This memo reports a search among 10 crystals that contain sulfur for one with a maximum zone-centre phonon frequency without LO shift of 430.28 cm⁻¹, to within 10.00 cm⁻¹. Candidates are calculated one after another with PBEsol+D3(BJ) using SIESTA 5.4.2. Known values of the mean nearest-neighbour distance, from earlier calculations, are as follows.

| candidate | structure | mean nearest-neighbour distance (Å) |
|---|---|---|
| K2S | antifluorite | 3.1240 |
| MgHgS2 | I-42d | 2.4560 |
| Na2S | antifluorite | 2.7760 |
| Hg2SeS | P3m1 | 2.5601 |
| Li2S | antifluorite | 2.4238 |
| Ag4SO | P-43m | 2.0718 |
| In2SeS | R3m | 2.5901 |
| Cd2HgSeS2 | Cm | 2.5082 |
| Cd3HgSe2S2 | Pmm2 | 2.5421 |
| Ag2S | antifluorite | 2.6160 |

Earlier results for crystals that contain sulfur show that those with a larger mean nearest-neighbour distance mostly have a lower maximum zone-centre phonon frequency without LO shift. This guides the choice of candidates.

The first candidate is MgHgS2, and its maximum zone-centre phonon frequency without LO shift comes out as 384.10 cm⁻¹.

Too low. Moving to a smaller mean nearest-neighbour distance, the next candidate is Li2S (2.4238 Å), which gives 432.88 cm⁻¹.

Target of 430.28 cm⁻¹ met. This crystal is the one the search was after.